For Co2NiSi6 (I4/mmm), the question is which biaxial strain in the (001) plane brings the density to 5.138 g/cm³, within 0.008 g/cm³. Runs with PBEsol in VASP settle it. Only a discrete set of settings can be examined here, namely -2, -1, 0, +1 and +2 %.

Starting at −1 %, we find 5.097 g/cm³. The value so far is too low. Since stretching a crystal usually lowers its density, the next setting lies on the side that corrects this, and it is −2 %. It gives 5.133 g/cm³. This lies within the tolerance of the target, so the search ends after two runs.